## Finding the biaxial strain in the (10-10) plane that gives SiC (wurtzite) a chosen Young's modulus

This example asks at which biaxial strain in the (10-10) plane the Young's modulus of SiC (wurtzite) equals 437 GPa, to within 1 GPa. We answer it by calculations in Quantum ESPRESSO with PBEsol. Calculations are available only at the following settings: -1, -0.5, 0, +0.5 and +1 %.

The first run, at -1 %, gives 445 GPa.

Since the first run already sat at one end of the range of settings and its value was too high, the remaining candidates all lie on one side of it. Of these, 0 % comes next, and it gives 435 GPa.

One of the runs at -1 % and 0 % is above the target and the other below, so -0.5 %, between them, comes next. It gives 440 GPa.

Neither -0.5 % nor 0 % reaches 437 GPa within the tolerance, although the target lies between their results and no setting lies between them. We therefore report 0 %, with 435 GPa, as the closest. Linear interpolation suggests the target would be met at about -0.20 %.